# Dependence of the isotopically pure lattice thermal conductivity at 300 K of GaP (zinc blende) on biaxial strain in the (001) plane

The search described here concerns the biaxial strain in the (001) plane at which the isotopically pure lattice thermal conductivity at 300 K of GaP (zinc blende) attains 124 W/(m K), allowing a deviation of 1 W/(m K). It relies on calculations with PBEsol, run in VASP 6.6.1. Results can be obtained at -0.75, 0, +0.75 and +1.5 %, and at no other settings.

The search begins at +1.5 %, where the result is 105 W/(m K). A result below the target at the outermost setting leaves only one direction open for the search. The calculation proceeds to 0 %, which gives 118 W/(m K).

The last two runs, joined by a straight line, indicate the target at roughly -0.69 %. The closest setting that can be used is -0.75 %, where the result is 124 W/(m K). This agrees with the target within the tolerance, so no further calculation is required.